The volume per atom of AlCuSe2 (I-42d) versus the biaxial strain in the (100) plane, and where it meets the target

At what biaxial strain in the (100) plane does AlCuSe2 (I-42d) get a volume per atom of 21.527 Å³, within 0.030 Å³? Calculations with PBEsol in SIESTA answer that. Settings other than -2, -1, 0, +1 and +2 % could not be run, so only those values are covered.

A first run at 0 % yields 21.857 Å³. Here the physics helps: stretching a crystal usually gives it more volume. With the current value too high, the search moves to -1 %, giving 21.698 Å³. From a linear estimate through the last two runs, the target should be near -2.1 %. The closest available setting, -2 %, gives 21.535 Å³. Close enough: the result is within tolerance, and three runs were needed in total.